For Si7Ge3 (R3m), we seek the pressure that brings the lattice parameter c to 47.81 Å, allowing a deviation of 0.05 Å. The values come from GPAW 26.7.0 calculations with PBE. Calculations are available at 0, 1.5, 3 and 6 GPa and at no other settings.

We begin at 0 GPa, where the calculation yields 48.10 Å. The value so far is too high. Since pressure usually shortens the lattice parameters, the next setting is 1.5 GPa, which gives 47.81 Å. Here the result agrees with the target of 47.81 Å to within the tolerance, and the search closes after two runs.